Screening crystals that contain molybdenum for volume per atom

Calculations with rev-vdW-DF2 in VASP, carried out for one candidate at a time, are used to find which of 12 crystals that contain molybdenum has a volume per atom of 11.8 Å³ within 0.4 Å³.

The mean atomic mass of each candidate is already known and is listed below.

\begin{tabular}{lrr}
\hline
candidate & structure & mean atomic mass (u) \\
\hline
MoSn3Se6S2 & P3m1 & 82.5 \\
W3MoSe4S4 & Pm & 91.0 \\
W3MoTe8 & P-6m2 & 139.0 \\
WMoTe3Se & P3m1 & 123.6 \\
HfWMo2S8 & P-6m2 & 67.6 \\
MoSn3Se8 & Pmm2 & 90.3 \\
Ti2GaMo & P4/mmm & 65.4 \\
MoP & WC type & 63.5 \\
W3MoSeS7 & P3m1 & 79.2 \\
WMo2SnS8 & P-6m2 & 62.6 \\
TaMoO4 & Pm & 56.8 \\
Mo2Te3S & Imm2 & 101.1 \\
\hline
\end{tabular}

Earlier calculations on crystals that contain molybdenum indicate that mean atomic mass and volume per atom mostly rise together: a higher mean atomic mass usually accompanies a larger volume per atom. The candidates are chosen accordingly. MoSn3Se8 is taken first and gives 24.3 Å³. A result above the target calls for a crystal with a lower mean atomic mass. The next candidate, TaMoO4 (56.8 u), gives 12.0 Å³. This crystal thus meets the target of 11.8 Å³ within the tolerance and ends the search after two runs.